# Crystals that contain bismuth: selection by formation energy

Which of 11 crystals that contain bismuth has a formation energy of -0.4121 eV/atom, within 0.0300 eV/atom? Candidates are run in turn with r2SCAN in the unnamed plane-wave code.

The volume per atom of each candidate is known from earlier calculations and is listed below.

```
candidate      structure  volume per atom (Å³)
GeBiSbTe4             P2                  34.0
Th2Sn3Bi3           R-3m                  28.6
CuAuSnBi            P3m1                  22.2
Co2CuBiO4           C2/m                  11.3
Pt2SnBi            P-6m2                  21.6
Al2GaBiSb4         P-4m2                  32.5
LiCdBi            P4/nmm                  23.7
LaNiBi      half-Heusler                  25.1
Au2BiCl              R3m                  27.6
ZnCdSi2Bi4           I-4                  32.1
BiPS4               Cmcm                  26.3
```

For crystals that contain bismuth, earlier results link a larger volume per atom to a mostly higher formation energy. The next candidate is chosen on that basis.

Al2GaBiSb4 is calculated first and gives -0.0710 eV/atom. Above target. The next candidate, BiPS4, has a smaller volume per atom of 26.3 Å³ and returns -0.3054 eV/atom. A straight line through the last two results puts the target at a volume per atom of about 23.5 Å³. Of the remaining candidates, LiCdBi (23.7 Å³) is nearest. It gives -0.2642 eV/atom. The value for LiCdBi went the wrong way, which shows that volume per atom is not all that counts. The search proceeds. Since the result is above target, Pt2SnBi is chosen for its smaller volume per atom of 21.6 Å³. It gives -0.4138 eV/atom. The search ends here with this crystal. Total: four runs.